Calculations with PBE in GPAW are used to find which of 8 crystals of space group I4/mmm that contain aluminium has a c-axis Drude plasma energy of 2.38 eV to within 0.20 eV, treating one candidate at a time. For each candidate, the volume per atom has already been calculated. The values are as follows.

| candidate | volume per atom (Å³) |
|---|---|
| TiTaAl2 | 16.4 |
| Al3Cu | 15.2 |
| HfAl3 | 17.4 |
| TiAl2W | 15.6 |
| SrAl4 | 22.4 |
| NbAl3 | 16.0 |
| LaAl4 | 21.4 |
| Al3Ni | 14.3 |

Earlier results show a trend for crystals of space group I4/mmm that contain aluminium: those with a larger volume per atom mostly have a lower c-axis Drude plasma energy. Candidates are chosen with this in mind.

The first crystal taken up is LaAl4, and its c-axis Drude plasma energy is found to be 5.48 eV. This is above the target, so a crystal with a larger volume per atom is taken next. The choice is SrAl4, whose volume per atom is 22.4 Å³, and it gives 2.37 eV. The result matches the target of 2.38 eV within the tolerance, so this crystal is the one sought, found after two runs.